Among 9 crystals of space group P3_221 that contain oxygen, the aim was to find one whose band gap is 2.8 eV, give or take 0.1 eV. Each candidate was calculated in turn with PBE, using GPAW 26.7.0. The crystal structures themselves come from an earlier relaxation with PBEsol. The mean atomic mass of every candidate is already known and is listed below.

| candidate | mean atomic mass (u) |
|---|---|
| AlAsO4 | 27.7 |
| TiO2 | 26.6 |
| HfO2 | 70.2 |
| GeO2 | 34.9 |
| SnO2 | 50.2 |
| AlPO4 | 20.3 |
| AlSbO4 | 35.5 |
| CO2 | 14.7 |
| SiO2 | 20.0 |

Among crystals of space group P3_221 that contain oxygen, a higher mean atomic mass usually goes with a smaller band gap, at least in earlier results. That steered which candidates I picked.

I started with SnO2, which came out at 1.8 eV.

Too low, so I moved to a crystal with a lower mean atomic mass, namely AlSbO4 (35.5 u), which gave 2.8 eV.

So this is the crystal in question, and the search ended after two runs.